**Matching a set value of minimum direct gap in a screen of crystals that contain zinc**

Among 16 crystals that contain zinc, one with a minimum direct gap of 2.00 eV, within 0.09 eV, was sought. The minimum direct gap was calculated for one candidate at a time with CP2K 2026.2 at the LDA level. Prior to these calculations, the structures were relaxed with PBEsol.

The mean atomic mass was available for every candidate in advance and is tabulated below.

| candidate | structure | mean atomic mass (u) |
|---|---|---|
| ZnGeN2 | P2_1/c | 41.5 |
| ZnIn2O4 | Pnma | 51.3 |
| Na2Zn2SiSe | P4mm | 47.3 |
| Ca3ZnO4 | P4/mmm | 31.2 |
| Zn2SiO4 | spinel | 31.8 |
| Mg2Zn3O5 | I-4m2 | 32.5 |
| ZrTiZn2O6 | R3 | 36.6 |
| ZnGeN2 | Pna2_1 | 41.5 |
| ScZnInO4 | R3m | 41.3 |
| MgZn2S3 | P3m1 | 41.9 |
| ZnCd3Se4 | P3m1 | 89.8 |
| Zn3SnO4 | Cm | 47.4 |
| Zn4CdSe5 | R3m | 76.9 |
| Zn6CdO7 | Imm2 | 44.0 |
| Zn3SeS2 | P31m | 56.5 |
| Mg2Zn3SeS4 | R3m | 45.2 |

Earlier results for crystals that contain zinc show that those with a higher mean atomic mass mostly have a smaller minimum direct gap. This is used to guide the choice of candidates. The first candidate was Zn2SiO4, for which a minimum direct gap of 2.55 eV was obtained. A result above the target was obtained, so MgZn2S3 was selected, having a higher mean atomic mass of 41.9 u. The calculation gave 2.07 eV. This crystal is therefore the one that was sought, and the search is ended.